Aim: find the biaxial strain in the (001) plane at which Hf2SiGeO8 (I-4) has a band gap of 5.15 eV, within 0.01 eV. Method: r2SCAN, run in VASP 6.6.1. Runs are possible only at 0, +0.5, +1 and +1.5 %.

At 0 %, the first calculation gives 5.20 eV.
Since the first run sat at the edge of the available settings and its value was too high, the remaining settings all lie on one side. Of these, +0.5 % is tried next and gives 5.15 eV.
This is close enough, and the search ends.